Which of these 10 crystals that contain magnesium has an effective hole mass of 0.481 mₑ, within 0.040 mₑ? To find out, I calculate the effective hole mass for one candidate at a time with PBEsol in the unnamed code. The table below lists the minimum direct gap for each candidate, taken from earlier calculations.

| candidate | structure | minimum direct gap (eV) |
|---|---|---|
| Mg2SnS3 | Immm | 1.0 |
| Mg2BiSb3O12 | Cmm2 | 0.5 |
| MgCd5Te3Se3 | P3m1 | 0.4 |
| Ca3MgC4N8 | R-3m | 3.7 |
| Ba2MgS3 | P-3m1 | 2.3 |
| MgZnCd2O4 | Amm2 | 0.4 |
| Mg6Se5S | C2/m | 2.0 |
| MgZn2CdS4 | P3m1 | 1.6 |
| MgCdH3F | Amm2 | 2.2 |
| La2MgHfO6 | R3 | 4.5 |

Among crystals that contain magnesium, a larger minimum direct gap has mostly gone with a larger effective hole mass in earlier results. That helped decide which candidate to try. I started with MgCd5Te3Se3, which gave 0.184 mₑ. Too low, so the search moved to a larger minimum direct gap. The next candidate, MgZn2CdS4 with 1.6 eV, gave 0.510 mₑ. Since that is close enough to 0.481 mₑ, this crystal is the one the search was meant to find, and the search ends after two runs.